To identify a crystal with a density of 3.070 g/cm³ (tolerance 0.030 g/cm³) among 12 crystals that contain carbon, Tersoff calculations were run in LAMMPS for one candidate at a time. Known values of the mean atomic mass for all candidates were as follows.

```
candidate,mean atomic mass (u)
Si7C (R3m),26.08
Si5C3 (P3m1),22.06
Si5C (P2/m),25.41
Si7C (P-43m),26.08
Si2C (P3m1),22.73
SiC2 (P3m1),17.37
Si6C (R3m),25.79
Si4C (R3m),24.87
Si7C5 (P3m1),21.39
Si3C (Imm2),24.07
SiC (Pnnm),20.05
SiC2 (P-3m1),17.37
```

For crystals that contain carbon, previous results indicated that a higher mean atomic mass was mostly accompanied by a lower density. This trend was used to choose the next candidate.

The first candidate was Si3C, for which the density came out as 2.754 g/cm³. As the last result was too low, the search moved to a lower mean atomic mass and took SiC (20.05 u), giving 3.244 g/cm³. According to a linear estimate, the target corresponded to a mean atomic mass of about 21.48 u. The next candidate was Si7C5 (21.39 u), which gave 3.051 g/cm³. This matched the target of 3.070 g/cm³ within the tolerance, so this crystal was the one being looked for.